**Effect of strain along [001] under uniaxial stress on the minimum direct gap of LiF (rock salt)**

Calculations with PBEsol in Quantum ESPRESSO were run to find the strain along [001] under uniaxial stress that brings the minimum direct gap of LiF (rock salt) to 8.92 eV, within 0.01 eV. For this search, the permitted settings are 0, +1, +2 and +3 % and no others.

The first run, at 0 %, gives 9.04 eV. Because the opening run already used the outermost setting and came out too high, the search could move in one direction only. The next run used +2 %, with the result 8.92 eV. That is close enough to 8.92 eV, so the search stops after two runs.